# The density of crystals of space group P6/mmm: a targeted search

This protocol describes a search through 11 crystals of space group P6/mmm for a density of 12.28 g/cm³, within 0.10 g/cm³. The candidates are calculated one by one with VASP 6.6.1 at the PBE level.

We already know the mean atomic mass of all candidates, as listed here.

| candidate | mean atomic mass (u) |
|---|---|
| RbGe5 | 75 |
| La3Si2O | 81 |
| Sn2TeO3 | 69 |
| TiNb2As3 | 76 |
| Cu4W | 88 |
| Nb2SiN | 57 |
| B4Cl3 | 21 |
| Be3Cd2S | 47 |
| BeHg2Si3 | 82 |
| Zr3W | 114 |
| Au2W3 | 189 |

For crystals of space group P6/mmm, earlier results indicate that the density is mostly higher when the mean atomic mass is higher. The next candidate is chosen with this in mind.

We start with Nb2SiN and obtain a density of 5.49 g/cm³.

We are below the target and go to a higher mean atomic mass: the calculation for Zr3W, with a mean atomic mass of 114 u, yields 7.08 g/cm³.

The result is below the target. We therefore choose a candidate with a higher mean atomic mass, namely Au2W3 (189 u), and obtain 12.26 g/cm³.

The search ends with Au2W3, whose value of 12.26 g/cm³ meets the target of 12.28 g/cm³, after three runs.